## Searching crystals of space group Cm that contain niobium for a wanted formation energy

Among 10 crystals of space group Cm that contain niobium, we want one whose formation energy comes to 0.30 eV/atom, within 0.05 eV/atom. The calculations use PET-OMat-S in UPET 0.3.1, one candidate at a time.

Each candidate's mean nearest-neighbour distance is known from earlier calculations, as shown in this table:

| candidate | mean nearest-neighbour distance (Å) |
|---|---|
| Ta2NbWMo2C3N3 | 2.17 |
| TaNbAs2 | 2.63 |
| Nb3Co6PtW3 | 2.50 |
| Ta5Nb5Ge6 | 2.64 |
| Ta4Nb2N3 | 2.16 |
| TaNbBi2 | 2.88 |
| YNb | 2.92 |
| Nb4AsP3 | 2.56 |
| TaNbSb2 | 2.80 |
| TaNbP2 | 2.54 |

Earlier results for crystals of space group Cm that contain niobium show that those with a larger mean nearest-neighbour distance mostly have a higher formation energy. We use this to guide our choice.

First we calculate TaNbP2 and get a formation energy of -0.96 eV/atom. The value is below the target. We move to a larger mean nearest-neighbour distance and pick YNb, with 2.92 Å, which gives 0.28 eV/atom. So this is the crystal we were looking for, and the search stops here after two runs.